Among 10 crystals of space group Imm2 that contain tellurium, we look for one whose lattice parameter a lies within 0.030 Å of 4.561 Å. The calculations use UPET at the PET-OMat-S+D3(BJ) level, one candidate at a time.

Each candidate's mean atomic mass has already been determined and is shown in the following table.

```json
[
  {"candidate": "ZnCd2Te2S", "mean atomic mass (u)": 96.2},
  {"candidate": "ZnHg4Te5", "mean atomic mass (u)": 150.6},
  {"candidate": "Cd5TeSeS3", "mean atomic mass (u)": 86.5},
  {"candidate": "Zn5Te4Se", "mean atomic mass (u)": 91.6},
  {"candidate": "Zn5TeSeS3", "mean atomic mass (u)": 63.0},
  {"candidate": "Cd4HgTe5", "mean atomic mass (u)": 128.8},
  {"candidate": "CdHg2Te3", "mean atomic mass (u)": 149.4},
  {"candidate": "W2TeS3", "mean atomic mass (u)": 98.6},
  {"candidate": "MgZn2Te2Se", "mean atomic mass (u)": 81.5},
  {"candidate": "Hg5TeSeS3", "mean atomic mass (u)": 130.6}
]
```

Among crystals of space group Imm2 that contain tellurium, a higher mean atomic mass has mostly gone with a larger lattice parameter a in earlier results. The search uses this to decide which candidate to try.

We begin with W2TeS3, which gives 3.229 Å. As the value falls short of the target, a crystal with a higher mean atomic mass is chosen next. This is ZnHg4Te5, at 150.6 u, and the result is 4.559 Å. This crystal meets the target of 4.561 Å, which concludes the search after two runs.